# Matching a target band gap within crystals of three elements

The question is which of 10 crystals of three elements has a band gap of 2.22 eV, within 0.08 eV. The band gap is calculated with BLYP+D3 in SIESTA, one candidate at a time. All structures were first relaxed with PBE, and the properties were then calculated on those geometries. For each candidate, the table gives the mean atomic mass, which is known in advance.

| candidate | structure | mean atomic mass (u) |
|---|---|---|
| Al4GaP5 | I-4m2 | 33.25 |
| SiGe5N8 | Pm | 35.95 |
| GeSn3O8 | Cmmm | 46.40 |
| GeSn3O8 | Immm | 46.40 |
| In2SeS | Pmn2_1 | 85.17 |
| GeSn3O8 | Pmm2 | 46.40 |
| Mg2Zn3O5 | R3m | 32.47 |
| GeSn3O8 | Pmmm | 46.40 |
| Si2N2O | Cmc2_1 | 20.04 |
| ZnIn2O4 | spinel | 51.29 |

Among crystals of three elements, a higher mean atomic mass has generally gone together with a smaller band gap in earlier results, which helps to decide which candidate to try. First to be calculated is In2SeS, which comes out at 1.25 eV. That is too low, so a crystal with a lower mean atomic mass is chosen next: ZnIn2O4, whose mean atomic mass is 51.29 u. It gives 1.21 eV. Contrary to the rule of thumb, ZnIn2O4 took the result further from the target, which shows that the mean atomic mass does not decide the matter alone. The search goes on. As the result is too low, the search moves to a lower mean atomic mass and takes SiGe5N8 (35.95 u), which comes out at 2.23 eV. The value is close enough to the target of 2.22 eV, so the search ends with this crystal.